Among 11 crystals of space group P1, one with a mean nearest-neighbour distance of 2.634 Å, within 0.030 Å, was sought. Candidates were calculated one after another with r2SCAN, using the unnamed plane-wave code. For all candidates, the mean atomic mass was known beforehand:

```
candidate	mean atomic mass (u)
Mg2GeSnAs3P	62
CdCu2SnTe4	109
Si8Ge2SnC	42
MgGa2TeSe3	75
HfZn3AlGa2	77
ScAlCu2SeS3	47
Nb4As3P	78
Mg4Si2GeSnN8	29
ScAlGa4In2S12	48
ScAlGa6O12	34
Ga4In2As3P3	69
```

Among crystals of space group P1, a higher mean atomic mass had mostly gone with a larger mean nearest-neighbour distance in earlier results. The choice was guided by this.

The search began with Ga4In2As3P3, which gave 2.421 Å. A candidate with a higher mean atomic mass was needed because the result was too low. Nb4As3P, with 78 u, gave 2.584 Å. Since the value fell short of the target, the next candidate was CdCu2SnTe4, with a higher mean atomic mass of 109 u. Its result was 2.626 Å. With this result the crystal sought was found, and no further candidates were calculated.